Search over biaxial strain in the (001) plane for a chosen maximum zone-centre phonon frequency without LO shift in Zn3CdSeS3 (Cm)

The aim is to find the biaxial strain in the (001) plane at which the maximum zone-centre phonon frequency without LO shift of Zn3CdSeS3 (Cm) reaches 326.9 cm⁻¹, to within 0.5 cm⁻¹. The maximum zone-centre phonon frequency without LO shift is calculated with r2SCAN in the unnamed code. Calculations are available only at the following settings: -0.8, 0, +0.8 and +1.6 %.

The search begins at 0 %, which gives 323.8 cm⁻¹. Too low so far. To find out which way to move, a second run is made at −0.8 %, and it yields 326.9 cm⁻¹. This is within the tolerance, and the search ends after two runs.